Among 12 crystals that contain oxygen, we look for a band gap of 1.224 eV within 0.200 eV, running PBE calculations in GPAW for one candidate at a time. Earlier calculations give the formation energy for each candidate, as the table lists.

| candidate | structure | formation energy (eV/atom) |
|---|---|---|
| ZrSiO4 | P2/c | −2.8204 |
| W2CO | P-6m2 | −0.2943 |
| MgZn2GeO4 | Cm | −1.5618 |
| K2Si2Pb2O7 | P-3 | −2.0857 |
| SrSn2PbO6 | Fm-3m | −1.7515 |
| TaNiO4 | Cmmm | −1.8393 |
| Si3SnO8 | R3m | −2.2572 |
| CaMnO2 | I4_1/amd | −2.0335 |
| NbVCO | R3m | −1.2000 |
| BaSrHf2O6 | P4/nbm | −3.3070 |
| Y2HfO5 | Cmcm | −3.5542 |
| Hf3N2O3 | Cmc2_1 | −2.6016 |

Among crystals that contain oxygen, a higher formation energy mostly goes with a smaller band gap, according to earlier results. The search uses this to pick candidates.

The search begins with TaNiO4. Its band gap is 0.000 eV.

Too low. We therefore turn to Hf3N2O3, whose formation energy is lower at −2.6016 eV/atom, and obtain 3.243 eV.

By linear estimate from the last two results, the target lies near a formation energy of −2.1270 eV/atom. The closest remaining candidate, K2Si2Pb2O7 at −2.0857 eV/atom, gives 3.148 eV.

The last value lies above the target, so the next candidate needs a higher formation energy. We choose CaMnO2 (−2.0335 eV/atom), which gives 1.306 eV.

This is the crystal in question, and the search ends after four runs.